Calculations with PBEsol in GPAW 26.7.0 determine the strain along [0001] under uniaxial stress at which NaNbO3 (R3m) has a volume per atom of 12.278 Å³, to within 0.007 Å³. Runs are available only at -0.8, 0, +0.8 and +1.6 %.

At +1.6 % the result is 12.408 Å³. The value is too high. Since stretching a crystal usually gives it more volume, the next setting is 0 %, which gives 12.318 Å³.

A straight line through the last two runs reaches the target at about -0.71 %. The nearest available setting, -0.8 %, gives 12.274 Å³. The target was 12.278 Å³. This result is within tolerance, and the search stops here.